For ZnO (rock salt), we search for the strain along [001] under uniaxial stress that brings the uniaxial stress to 1.84 GPa within 0.20 GPa. Each run is an HSE06 calculation in the unnamed code. The choice is limited to -1.5, -0.75, +0.75 and +1.5 %. Runs at other settings are not possible.

At +0.75 %, the first calculation gives 1.02 GPa. The result so far is too low, and more stretching needs more tensile stress. On that basis the search continues with +1.5 %, which returns 1.97 GPa.

With this result inside the tolerance, the search is complete. It took two runs in total. Interpolation between the runs puts exactly 1.84 GPa at roughly +1.397 %.